For ScAl2InAs4 (P3m1), the effective electron mass depends on the biaxial strain in the (0001) plane. The search seeks an effective electron mass of 0.88 mₑ, within 0.01 mₑ. The calculations use CP2K with LDA. Runs can be made at -1.5, -0.75, 0, +0.75 and +1.5 % only.

The search starts at 0 %. This gives 0.96 mₑ. This lies above the target. To find the direction, a run at +0.75 % follows. It yields 0.88 mₑ. This is within the tolerance, and the search ended.